Calculations with LDA, performed in VASP 6.6.1, are used to determine the pressure at which the volume per atom of TaC (rock salt) equals 10.75 Å³ to within 0.01 Å³. Within this study, a crystal can be evaluated at 0, 2.5, 5 and 7.5 GPa only.

The search begins at 5 GPa, where the result is 10.68 Å³. The result up to this point is too low. Given that pressure lowers the volume per atom, the setting 2.5 GPa is examined next. It gives 10.75 Å³. This is within the tolerance around the target, and no further runs are needed. The search required two runs in total.